For In6As5N (P31m), the density is to be brought to 5.864 g/cm³, within 0.007 g/cm³, by choosing the biaxial strain in the (10-10) plane. Calculations with PBEsol in VASP 6.6.1 at different settings settle the question. Calculations are available only at -1, -0.5, 0, +0.5 and +1 %, so the answer has to be chosen from among these settings.

Starting at +1 %, the result is 5.767 g/cm³. We know that stretching a crystal usually lowers its density. With the value so far too low, this tells us to continue with +0.5 %, and that run yields 5.803 g/cm³.

A linear estimate based on the last two runs gives about -0.35 %. The nearest possible setting, -0.5 %, yields 5.866 g/cm³. With 5.866 g/cm³ at -0.5 %, the target of 5.864 g/cm³ is met, and the search ends after three runs.